Using PBEsol in GPAW 26.7.0, I calculated the effective hole mass for one candidate at a time, to find which of 12 crystals that contain cadmium reaches 0.36 mₑ within 0.02 mₑ. The table below lists the band gap of each candidate, as known from earlier calculations.

| candidate | band gap (eV) |
|---|---|
| Rb2CdCl4 (I4/mmm) | 3.143 |
| Zn3CdSe4 (P-43m) | 0.989 |
| ZnCd7Te8 (P3m1) | 0.652 |
| ScAl3Cd2O8 (R-3m) | 2.427 |
| MgCd2SeS2 (I-4m2) | 1.302 |
| Cd4Te3Se (I-42m) | 0.576 |
| Cd6TeSeS4 (R3) | 0.689 |
| MgZn4CdO6 (P3m1) | 0.302 |
| Mg5Cd3Se8 (P222) | 1.659 |
| AlCd2CuTe4 (I-42m) | 0.823 |
| MnCd2S3 (Imm2) | 0.365 |
| Mg3Cd3Te5Se (Cm) | 1.381 |

For crystals that contain cadmium, earlier results indicate that the effective hole mass is mostly larger where the band gap is larger. The choice of candidates followed this. I began with AlCd2CuTe4, whose effective hole mass came out as 0.19 mₑ. Since this falls short of the target, I turned to a crystal with a larger band gap, namely Mg3Cd3Te5Se (1.381 eV), and obtained 0.33 mₑ. A linear estimate from the last two results gives a band gap of about 1.501 eV. The closest remaining candidate is Mg5Cd3Se8, with 1.659 eV, which gave 0.37 mₑ. The search can stop here, as this crystal matches the target value, 0.36 mₑ.